Among 11 crystals that contain aluminium, which one has an effective hole mass of 0.7 mₑ, within 0.1 mₑ? We calculate the effective hole mass one candidate at a time with PW91 in SIESTA 5.4.2. Before any of this, the structures had been relaxed with a different method, PBE. Here is the band gap for each candidate, taken from earlier calculations:

| candidate | band gap (eV) |
|---|---|
| BaHfAl2O6 (Imm2) | 3.87 |
| AlGa2As3 (Cm) | 0.56 |
| ScAlInN3 (P3m1) | 1.65 |
| AlGa3O6 (Cm) | 2.36 |
| Sc2AlGaS6 (R3) | 1.02 |
| HfAl2PbO6 (Imm2) | 3.04 |
| AlGa4As5 (Cm) | 0.46 |
| ScAlGaInS6 (R3) | 1.55 |
| Al6Sb3As2P (Cm) | 0.46 |
| AlInCdO4 (R3m) | 0.92 |
| Al6Sb3AsP2 (Cm) | 0.44 |

For crystals that contain aluminium, earlier results show that the band gap and the effective hole mass mostly rise together, with a larger band gap going along with a larger effective hole mass, and that guides the search.

1. The first candidate is AlGa2As3, with an effective hole mass of 0.1 mₑ.
2. The value is too low. The next choice is therefore Sc2AlGaS6, which has a larger band gap of 1.02 eV, and its result is 0.7 mₑ.

With that result, close to 0.7 mₑ, this crystal is the one the search was looking for.